# The lattice parameter b of NiSi (Pnma) as a function of share of Si replaced by Ge

Using MACE-MPA-0 in MACE, we search for the share of Si replaced by Ge at which NiSi (Pnma) has a lattice parameter b of 3.2702 Å, to within 0.0020 Å. Calculations are available only at 0, 6.25, 12.5 and 25 %.

The calculation at 25 %, the starting point, gives 3.3067 Å. At the extreme setting the first result was too high, which leaves settings on one side only. The next run, at 12.5 %, gave 3.2766 Å. The last step moved in the right direction but not far enough, so the next run is at 6.25 %, further on. It gives 3.2705 Å. The target of 3.2702 Å is thus met within the tolerance, and the search stops here.